Task: find the biaxial strain in the (0001) plane at which Sn3Se2S4 (P3m1) has a mean nearest-neighbour distance of 2.644 Å, give or take 0.002 Å. Each run uses PBE+D3(BJ) in GPAW. Runs are only possible at 0, +1.2, +2.4 and +3.6 %.

We start at +1.2 %. The result is 2.632 Å.

So far the value is too low. Since stretching a crystal usually moves its atoms apart, the search moves to +2.4 %. The result is 2.644 Å.

The result of 2.644 Å at +2.4 % is within tolerance. That took two runs in all.